## Screening crystals that contain gold for a target density

The question here is which of 10 crystals that contain gold has a density of 12.1 g/cm³, within 0.3 g/cm³. The density is calculated for one candidate at a time with PBEsol in VASP.

The table below gives the mean atomic mass of each candidate, which is available before the search begins.

```
candidate             mean atomic mass (u)
AuPt7 (Fm-3m)                        195.3
In4AuPt (R-3m)                       141.9
AuSn (Cmmm)                          157.8
AlAuPd6 (P4/mmm)                     107.8
Al2Au (antifluorite)                  83.6
ScAuO2 (P6_3/mmc)                     68.5
Cu4AuSn (C2)                          95.0
TmInAu2 (Heusler)                    169.4
Rb3AuGe4 (Pmmn)                       93.0
YAuS2 (P3m1)                          87.5
```

The choice is guided by earlier results for crystals that contain gold, where the density is mostly higher when the mean atomic mass is higher.

The first calculation, for Rb3AuGe4, yields 4.8 g/cm³. Since the result lies below the target, a crystal with a higher mean atomic mass is taken next: AuSn, at 157.8 u, which gives 12.4 g/cm³. This crystal satisfies the target within the tolerance, which ends the search after two runs.